Finding the biaxial strain in the (0001) plane that gives GeBi4Te7 (P-3m1) a wanted minimum direct gap

At which biaxial strain in the (0001) plane does the minimum direct gap of GeBi4Te7 (P-3m1) reach 0.30 eV, within 0.02 eV? We answer this with rev-vdW-DF2 calculations in VASP. The choice is limited to -3, -1.5, 0, +1.5 and +3 %, the only settings at which runs can be made.

A first run at 0 % gives 0.39 eV. The value is too high. With only one run we cannot yet tell which direction lowers it, so a second run follows at +1.5 %: 0.31 eV. That is close enough to the target of 0.30 eV, and we are done after two runs.